**Reaching a set volume per atom in CsLuS2 (R-3m) by changing the share of Lu replaced by La**

The question is at which share of Lu replaced by La the volume per atom of CsLuS2 (R-3m) reaches 32.7 Å³, within 0.3 Å³. We answer it with r2SCAN calculations in the unnamed plane-wave code. Any run has to use one of 0, 33.3, 66.7 and 100 %. Settings in between are not available.

Starting from 66.7 %, we obtain 31.2 Å³. Too low, and with a single point the direction is unclear. A second run at 33.3 % gives 29.5 Å³.

A linear estimate through the last two runs points to about 96 %. We run the nearest setting, 100 %, and obtain 32.9 Å³. The result matches 32.7 Å³ within the tolerance, which ends the search after three runs.